We seek the strain along [111] under uniaxial stress at which SrCa3F8 (Pm-3m) has a mean nearest-neighbour distance of 2.375 Å. A deviation of 0.001 Å is accepted. The mean nearest-neighbour distance is calculated with PBEsol, using CP2K. The choice of setting is limited. A run can be made at 0, +1, +2 and +3 % only.

At 0 %, the starting point, the value is 2.380 Å. The value from the first run is too high. That run used the outermost setting, so nothing lies further in that direction. We therefore turn to +1 %, and obtain 2.376 Å. This is within the tolerance. No further run is needed.